Consider 13 crystals of two elements. Using BLYP in VASP 6.6.1, we calculate the volume per atom candidate by candidate until one reaches 11.5 Å³ within 1.0 Å³.

For each candidate we already know the mean atomic mass, as shown in the following table.

```
candidate             mean atomic mass (u)
Cu2O (Pn-3m)                          47.7
BaO2 (I4/mmm)                         56.4
TiSi2 (Immm)                          34.7
PbO2 (rutile)                         79.7
CdTe (zinc blende)                   120.0
Rb3Ba (I4/mmm)                        98.4
GaN (wurtzite)                        41.9
BeS (zinc blende)                     20.5
In2O3 (R-3c)                          55.5
Al2Au (antifluorite)                  83.6
TaF3 (ReO3 type)                      59.5
ZnS (wurtzite)                        48.7
WC (Cmmm)                             97.9
```

To guide the choice, we use what earlier results for crystals of two elements show, namely that a higher mean atomic mass usually comes with a larger volume per atom.

1. The first candidate is CdTe, and its volume per atom comes out as 38.9 Å³.
2. Since the result is too high, we choose Al2Au, whose mean atomic mass of 83.6 u is lower. The calculation gives 19.4 Å³.
3. From a linear estimate through the last two results, the target should lie at a mean atomic mass near 68.9 u. Of the candidates still open, TaF3 at 59.5 u is nearest. It gives 18.1 Å³.
4. The value lies above the target, so the next candidate should have a lower mean atomic mass. We take Cu2O, with 47.7 u, and obtain 14.0 Å³.
5. A linear estimate from the last two points places the target at a mean atomic mass of roughly 40.5 u. We therefore take GaN (41.9 u), the nearest of those left, and obtain 12.2 Å³.

This is the crystal we were looking for, and it took five runs to find it.